# Screening crystals of space group P3m1 that contain nitrogen for a target band gap

Target: a band gap of 2.1 eV, within 0.2 eV. Candidates: 10 crystals of space group P3m1 that contain nitrogen. Method: r2SCAN in VASP 6.6.1, one candidate at a time.

For all candidates, the mean atomic mass is known in advance:

| candidate | mean atomic mass (u) |
|---|---|
| In2PN | 68.7 |
| ScAl7N8 | 21.6 |
| GaAlN2 | 31.2 |
| Ga3Sb2N | 77.8 |
| YIn3N4 | 61.2 |
| Al7BN8 | 19.5 |
| Al2InN3 | 35.1 |
| Al2BN3 | 17.8 |
| GaN | 41.9 |
| YAl3N4 | 28.2 |

The search relies on a rule for crystals of space group P3m1 that contain nitrogen. From earlier results, those with a higher mean atomic mass mostly show a smaller band gap. We start with GaAlN2. It gives 3.4 eV. Too high. We pick a candidate with a higher mean atomic mass, GaN (41.9 u). The result is 0.0 eV. By a straight line through the last two points, the target lies at a mean atomic mass near 35.3 u. We pick Al2InN3, with 35.1 u. It gives 1.6 eV. No crystal was found. The mean atomic mass of the wanted crystal is expected to lie between 31.2 u and 35.1 u, given the results and the rule that guided the search. None of the remaining candidates falls there. The nearest value came from Al2InN3: 1.6 eV. The search used three runs in total.